The question here is which biaxial strain in the (0001) plane sets the maximum zone-centre phonon frequency without LO shift of Al2SbP (R3m) to 420.85 cm⁻¹, within 0.60 cm⁻¹, and we answer it with PBEsol calculations in VASP. The available settings are -2, -1, 0, +1 and +2 %, and no others.

Our first run uses 0 % and returns 413.68 cm⁻¹. This lies below the target, and a single run does not show which way to go, so we make a second run at +1 %, which gives 410.64 cm⁻¹. Drawing a straight line through the last two results, we expect the target at about -2.4 %. The nearest setting, -2 %, yields 420.76 cm⁻¹. The result meets the target within the tolerance, and the search stops after three runs.